**A search through crystals of four elements for a given longitudinal speed of sound**

Which of 12 crystals of four elements has a longitudinal speed of sound of 5.36 km/s, within 0.10 km/s? We calculate the longitudinal speed of sound for one candidate at a time. Each run uses HSE06 in VASP.

The following table gives the known mean atomic mass of every candidate.

<table>
<tr><th>candidate</th><th>structure</th><th>mean atomic mass (u)</th></tr>
<tr><td>Sr2NbAlO6</td><td>Fm-3m</td><td>39.1</td></tr>
<tr><td>CaMg2AsP</td><td>P3m1</td><td>38.9</td></tr>
<tr><td>Mg2SiPbP4</td><td>I-4</td><td>51.0</td></tr>
<tr><td>InCdPS</td><td>R3m</td><td>72.6</td></tr>
<tr><td>Al4GaAs3N2</td><td>I-4m2</td><td>43.0</td></tr>
<tr><td>Mg2AlGa3O8</td><td>R-3m</td><td>29.5</td></tr>
<tr><td>Al4GaSb2As3</td><td>I-4m2</td><td>64.6</td></tr>
<tr><td>Nb4Co4Si3Ge</td><td>P-43m</td><td>63.7</td></tr>
<tr><td>SiGeSn2O8</td><td>I-4m2</td><td>38.8</td></tr>
<tr><td>Ca2SiGeO6</td><td>Fm-3m</td><td>27.7</td></tr>
<tr><td>SrMg2AsP</td><td>P3m1</td><td>48.4</td></tr>
<tr><td>Ba2ZrTiO6</td><td>P4mm</td><td>51.0</td></tr>
</table>

For crystals of four elements, earlier results link two properties. A higher mean atomic mass mostly comes with a lower longitudinal speed of sound. We pick candidates with this in mind.

1. CaMg2AsP is calculated first. Its longitudinal speed of sound is 6.28 km/s.
2. We are above the target. Next is SrMg2AsP, with a higher mean atomic mass of 48.4 u. Its result is 5.74 km/s.
3. The result is above the target. The next candidate should have a higher mean atomic mass. We take Mg2SiPbP4, whose mean atomic mass is 51.0 u. It gives 5.49 km/s.
4. Too high. We move to a higher mean atomic mass and choose Al4GaSb2As3 (64.6 u). The result is 5.29 km/s.

This is the crystal we were looking for. The search stops here.